At which biaxial strain in the (100) plane does the density of Fe3Ni2 (P4/mmm) come to 8.20 g/cm³, within 0.01 g/cm³? Calculations with PBE, run in VASP 6.6.1, are used to find out. Calculations are available only at -0.75, 0, +0.75 and +1.5 %.

The first run, at 0 %, gives 8.29 g/cm³. At this stage the result is too high. It is known that stretching a crystal usually lowers its density, so the search moved to +1.5 %, which gave 8.11 g/cm³. The last two runs, joined by a straight line, reach the target at approximately +0.75 %. The next run is therefore at +0.75 %, which gives 8.20 g/cm³. As this is within the tolerance around the target, the search ends.